The question is which strain along [0001] under uniaxial stress brings the density of LaYO3 (P3m1) to 6.217 g/cm³, within 0.006 g/cm³. Calculations with PBEsol in VASP 6.6.1 answer it. The set of possible settings is limited to -2, -1, 0, +1 and +2 %.

The first run, at -2 %, gives 6.333 g/cm³. The value so far is too high. It is known that stretching a crystal usually lowers its density. This points to 0 %. The run there gave 6.274 g/cm³. A straight line through the last two results points to roughly +1.9 %. The next run uses +2 %, the nearest setting. It yields 6.213 g/cm³. The result lies within the tolerance. No further runs are needed.